Among 9 crystals that contain calcium, one is sought whose Young's modulus is 82.2 GPa, within 2.0 GPa. Each candidate is calculated in turn, using r2SCAN in the unnamed code.

The table below lists the mean nearest-neighbour distance of each candidate. These values come from earlier calculations.

| candidate | mean nearest-neighbour distance (Å) |
|---|---|
| Ca3GeP (Pm-3m) | 2.9063 |
| Ca3VO4 (Pm-3m) | 2.3353 |
| CaWO4 (I4_1/a) | 1.8970 |
| Ca3GeN (Pm-3m) | 2.5942 |
| CaSn3S4 (Pm-3m) | 2.8933 |
| Ca3GeAs (Pm-3m) | 2.9617 |
| Ca4BiSbO (I4mm) | 2.7120 |
| BaCaLi2Bi2 (P-3m1) | 3.0650 |
| Sr2Ca2Bi2O (Imm2) | 2.8006 |

For crystals that contain calcium, a larger mean nearest-neighbour distance mostly goes with a lower Young's modulus. The search uses this as a guide.

1. Ca3GeP is the first candidate. Its Young's modulus is 59.8 GPa.
2. Since this is too low, Ca4BiSbO is chosen next. Its mean nearest-neighbour distance, 2.7120 Å, is smaller. It gives 80.9 GPa.

So this crystal meets the target of 82.2 GPa. The search stops.